# Finding a suitable volume per atom among crystals of three elements

The aim is to find, among 14 crystals of three elements, a crystal with a volume per atom of 23.3 Å³, allowing 0.8 Å³. Calculations with PET-OMat-S in UPET 0.3.1 are done for one candidate after another. The known mean atomic mass of each candidate is shown below.

| candidate | structure | mean atomic mass (u) |
|---|---|---|
| YClO | P4/nmm | 46.79 |
| Al2Co2Cu3 | R3m | 51.78 |
| Mn4Al5Co | P4/mmm | 41.36 |
| MgAl2Ge2 | P-3m1 | 44.71 |
| ScCoSi | Fmmm | 43.99 |
| Sc3In2N5 | I4/mmm | 43.45 |
| Sn4PbTe5 | I4/mmm | 132.00 |
| Cu2AuSn | Heusler | 110.69 |
| HfPdO3 | R-3 | 66.58 |
| Ti3Sn2Sb2 | C2/m | 89.22 |
| Cu3Ag3Bi2 | Pmm2 | 116.53 |
| In4Se3S | Pm-3m | 91.03 |
| RbLiF2 | C2/c | 32.60 |
| In3Sb2As | P3m1 | 110.48 |

For crystals of three elements, earlier results indicate that the volume per atom is mostly larger where the mean atomic mass is higher. This relation helps in choosing which candidate to try.

Starting with Mn4Al5Co, we obtain a volume per atom of 12.9 Å³.

Since the value is too low, we move to a crystal with a higher mean atomic mass, namely Ti3Sn2Sb2 at 89.22 u. Its result is 23.1 Å³.

That crystal meets the target within the tolerance, so the search concludes here, having taken two runs.